For ScAl2GaO6 (R3), the density is to reach 4.768 g/cm³, within 0.010 g/cm³. The biaxial strain in the (0001) plane needed for this is found with PET-MAD-S 1.6 calculations in UPET. The calculations cover only the settings -2, -1, 0, +1 and +2 %.

A first run is made at -1 %. The result is 4.706 g/cm³. The next run uses -2 % and gives 4.770 g/cm³. This choice follows from the last result, which was too low, and from the fact that stretching a crystal usually lowers its density. The result is close enough to the target. The search took two runs. Interpolation between the runs puts the exact value of 4.768 g/cm³ at about -1.97 %.